The aim was to find the biaxial strain in the (0001) plane at which the volume per atom of W2Mo2Te7Se (P3m1) reached 24.4 Å³, within 0.1 Å³. This was determined by calculations with rev-vdW-DF2 in VASP 6.6.1. Only the settings -3, -2, -1 and 0 % were open to calculation.

Starting at 0 %, the calculation returned 24.8 Å³. -2 % was tried next and gave 24.0 Å³. It had been chosen because the value was too high and because stretching a crystal usually gives it more volume.

From the last two runs, a linear estimate placed the target at roughly -1.0 %. The nearest setting available was -1 %, which gave 24.4 Å³. This lay within the tolerance, and no further settings were tried.